### Target mean nearest-neighbour distance of GaN (P4_2/mnm): determination of the share of Ga replaced by Al

Calculations with MACE-MPA-0 in MACE determine the share of Ga replaced by Al at which the mean nearest-neighbour distance of GaN (P4_2/mnm) comes to 1.880 Å, within 0.003 Å. Runs can be performed at 0, 25, 50, 75 and 100 % and at no other setting.

The search begins at 0 %, giving 1.934 Å. Since the first run, at an extreme setting, came out too high, only the settings on one side remain. Setting 50 % follows and gives 1.906 Å. The last two runs, joined by a straight line, reach the target at about 96 %. The run at 100 %, the nearest setting, yields 1.880 Å. This meets the target within the tolerance, and no further runs are needed.